### Selecting one of the crystals of space group Imma by its shear modulus

Among 11 crystals of space group Imma, the aim is to find one whose shear modulus is 30.2 GPa, within 2.0 GPa. Each candidate is calculated in turn with SevenNet-0 using SevenNet 0.13.0. Earlier calculations give the formation energy of each candidate, as listed below.

| candidate | formation energy (eV/atom) |
|---|---|
| ScAlO3 | −3.2345 |
| TiMnCo | −0.3227 |
| CaTa2SnO7 | −2.6703 |
| YAlO3 | −3.3235 |
| PtSnS4 | −0.3312 |
| AlInO3 | −2.2231 |
| SrCuPt | −0.5227 |
| MnCo2Sn3 | −0.1009 |
| LiCuPd | −0.2565 |
| LaAlO3 | −3.3442 |
| ZnCdGeO4 | −1.3689 |

Earlier results for crystals of space group Imma show that those with a higher formation energy mostly have a lower shear modulus. This guides the choice of the next candidate. Starting with LaAlO3, the shear modulus comes out at 88.7 GPa. Too high, so SrCuPt is tried next, with a higher formation energy of −0.5227 eV/atom. Its result is 29.9 GPa. That matches the target of 30.2 GPa, and the search stops with this crystal.